## Which share of P replaced by As brings MgSiP2 (I-42d) to the wanted lattice parameter c?

We calculate the lattice parameter c of MgSiP2 (I-42d) with PBEsol in the unnamed plane-wave code at several values of the share of P replaced by As, and stop when it reaches 10.325 Å within 0.030 Å. At present the workflow accepts just the settings 0, 25, 50, 75 and 100 %.

Our first run uses 75 % and returns 10.458 Å. We are above the target, but one result cannot show the direction. A second run at 25 % gives 10.193 Å. By a linear estimate, the target lies at about 50 %. The run at 50 %, the nearest available setting, gives 10.333 Å. This is within the tolerance, so the search ends.